This section describes a search among 9 crystals of space group P-43m that contain arsenic for one whose transverse speed of sound equals 1.1 km/s, within 0.1 km/s. Each candidate is calculated individually with PET-OMAD-S in UPET 0.3.1.

For all candidates, the mean nearest-neighbour distance has already been calculated. The values are collected below.

| candidate | mean nearest-neighbour distance (Å) |
|---|---|
| Al4AsP3 | 2.38 |
| GaB3As4 | 2.15 |
| AlIn3As4 | 2.54 |
| In4AsP3 | 2.56 |
| Ga4AsP3 | 2.37 |
| Li4Zn4As3P | 2.50 |
| GaAl3As4 | 2.46 |
| Al4As3N | 2.16 |
| Mg4Ag4SbAs3 | 2.70 |

The selection of candidates is guided by earlier results for crystals of space group P-43m that contain arsenic, in which a larger mean nearest-neighbour distance mostly goes with a lower transverse speed of sound.

For GaB3As4, the first crystal considered, the calculation gives 3.8 km/s. Since the result exceeds the target, the next candidate should have a larger mean nearest-neighbour distance. Mg4Ag4SbAs3, at 2.70 Å, is selected and yields 1.1 km/s. The value agrees with the target of 1.1 km/s within the tolerance, so this crystal is the one being looked for.